Which share of Si replaced by Ge brings the distance to the site's neighbours of TiPtSi2 (Pmn2_1) to its target value

For TiPtSi2 (Pmn2_1) we set out to find the share of Si replaced by Ge at which its distance to the site's neighbours reaches 2.640 Å, within 0.003 Å, by calculation with PBE in VASP 6.6.1. The set of settings we were able to run comprises 0, 6.25, 12.5 and 25 % and nothing else.

The first run, at 12.5 %, gave 2.631 Å.

Since the value was below the target and one run alone gave no indication of direction, we tried 25 % next and obtained 2.639 Å.

This lies within the tolerance, so the search ended here after two runs.